Which of these 13 crystals of two elements reaches an elastic constant C11 of 339.62 GPa? A miss of up to 10.00 GPa is allowed. We compute the elastic constant C11 of one candidate after another, using optB88-vdW in CP2K. Below is the mean nearest-neighbour distance for each candidate. These values come from earlier calculations.

```
candidate    structure  mean nearest-neighbour distance (Å)
SiSn       zinc blende                               2.6408
InSe             P-6m2                               2.6978
SrCa3       Cu3Au type                               3.9803
SnC        zinc blende                               2.2186
MoP            WC type                               2.4713
SiSe2        CdI2 type                               2.5056
YAl          CsCl type                               3.1234
InSe               R3m                               2.6985
Ge3Sb4           Fd-3m                               2.7781
HfS2         CdI2 type                               2.5402
HfC          rock salt                               2.3211
SiGe       zinc blende                               2.4330
NbP             I4_1md                               2.5522
```

For crystals of two elements, earlier results link mean nearest-neighbour distance and elastic constant C11. Where the mean nearest-neighbour distance is larger, the elastic constant C11 is mostly lower. That steers the search.

YAl comes first. Its elastic constant C11 is 80.07 GPa. The result is below the target. We move to HfC, with a smaller mean nearest-neighbour distance of 2.3211 Å. Its result is 513.79 GPa. A straight line through the last two results puts the target at a mean nearest-neighbour distance of about 2.6433 Å. Of the candidates left, SiSn comes nearest, at 2.6408 Å, and it gave 89.25 GPa. The last two results, joined by a straight line, point to a mean nearest-neighbour distance of roughly 2.4523 Å. Next: MoP (2.4713 Å), result 335.86 GPa. That matches 339.62 GPa. The search ends after four runs.